The goal is a crystal with a minimum direct gap of 1.150 eV, within 0.100 eV, from among 10 crystals that contain sodium. Each candidate is computed separately using revPBE in Quantum ESPRESSO 7.5. The geometries come from an earlier relaxation with r2SCAN.

The candidates and their known mean atomic masses are listed here.

\begin{tabular}{lrr}
\hline
candidate & structure & mean atomic mass (u) \\
\hline
Na3SbSe4 & I-43m & 63.33 \\
Na3SbS4 & I-43m & 39.87 \\
NaLaZr2O6 & Fm-3m & 44.03 \\
NaLaZr2O6 & Amm2 & 44.03 \\
Na2CO3 & C2/m & 17.66 \\
Na2PbO2 & C2/c & 57.04 \\
Na3SbO4 & I-43m & 31.84 \\
NaLaHf2O6 & Fm-3m & 61.49 \\
Na2AsPH8O10 & Pm & 14.54 \\
NaLaTi2O6 & Fm-3m & 35.36 \\
\hline
\end{tabular}

The choice is guided by earlier results for crystals that contain sodium. In these, a higher mean atomic mass mostly accompanies a smaller minimum direct gap. The first candidate is Na2CO3. Its minimum direct gap comes out as 4.592 eV. This is too high, so a crystal with a higher mean atomic mass is next: Na3SbSe4, with 63.33 u. It gives 1.136 eV. This crystal is the one sought, and the search ends.